### Na2HgO2 (I4/mmm): Poisson's ratio against biaxial strain in the (001) plane

Question: at which biaxial strain in the (001) plane does the Poisson's ratio of Na2HgO2 (I4/mmm) reach 0.3131, within 0.0020? We answer this with PBEsol calculations in Quantum ESPRESSO. Only the settings -4.5, -3, -1.5 and 0 % are available for runs.

Run 1 is at −1.5 % and gives 0.2964. The result lies below the target. A second run at 0 % should show the direction. It gives 0.2850. A linear estimate from the last two points puts the target near −3.7 %. We run −3 %, the closest setting. It gives 0.3079. We moved in the right direction but fell short. So we go on to −4.5 %. The result is 0.3202. −4.5 % and −3 % are neighbours among the available settings. Their results bracket the target of 0.3131. Neither result is close enough. The better of the two is −3 %, which gives 0.3079. On a straight line between them, the target would sit at about −3.6 %.